# TaAl3 (I4/mmm): finding the pressure that gives a chosen volume per atom

The question is which pressure gives TaAl3 (I4/mmm) a volume per atom of 15.305 Å³, to within 0.040 Å³. I answered it with r2SCAN calculations in the unnamed code. Runs are only available at 0, 3, 6 and 9 GPa.

I started at 0 GPa and got 15.639 Å³.

Since pressure lowers the volume per atom and the value so far is too high, 6 GPa is the next setting to try. It gives 15.043 Å³.

Drawing a straight line through the last two results gives about 3.4 GPa. At 3 GPa, the closest setting, the result is 15.327 Å³.

This is within the tolerance, and the search is done.